Which of 14 films that contain oxygen has an electron affinity of 5.31 eV, within 0.09 eV? Each candidate is calculated in turn. The calculations use vdW-DF2 in SIESTA 5.4.2. Before these calculations, the structures had been relaxed with PBEsol.

The band gap of every candidate is known from earlier calculations. It is listed below.

```
candidate       crystal structure                     film  band gap (eV)
Ga2O3(100)                   C2/m                   11.9 Å           2.14
Pb2O3(010)                   Cmcm                    5.5 Å           1.61
Ba3In2O6(101)              I4/mmm                   12.4 Å           0.98
ZrHfO4(001)                P2_1/c                    8.0 Å           3.17
CaCdS2O8(010)                Amm2                    3.5 Å           3.07
In2Ge2O7(110)                C2/m                   15.7 Å           1.42
Mg2SiGeO6(100)                  –  10 Å, Ge at the surface           2.58
KIO3(010)                  P2_1/m                   12.7 Å           3.37
MgSiO3(100)                     –  10 Å, Si at the surface           3.18
Mg2SiSnO6(100)                  –  10 Å, Sn at the surface           2.33
Mg5ZnO6(100)                 C2/m                   19.0 Å           3.50
Sc2O3(0001)                  R-3c                    9.4 Å           4.11
CdSnO3(0001)                  R-3                   20.0 Å           1.34
LuVO4(001)                 I4_1/a                    5.5 Å           2.97
```

Earlier results for films that contain oxygen show a trend. Those with a larger band gap mostly have a smaller electron affinity. This guides the choice. The rule applies only to films that contain oxygen.

The search starts with Sc2O3(0001). The result is 4.20 eV.

The result is below the target. So a crystal with a smaller band gap comes next: ZrHfO4(001), at 3.17 eV. It yields 3.32 eV.

The value for ZrHfO4(001) lies further off than before. Other things besides the band gap matter. The search proceeds. With the value too low, In2Ge2O7(110) comes next for its smaller band gap of 1.42 eV, and it gives 6.13 eV.

The last two results define a straight line. It reaches the target at a band gap of roughly 1.93 eV. Ga2O3(100), at 2.14 eV, is the nearest remaining crystal. It yields 5.27 eV.

That is the crystal looked for. No further candidates are needed.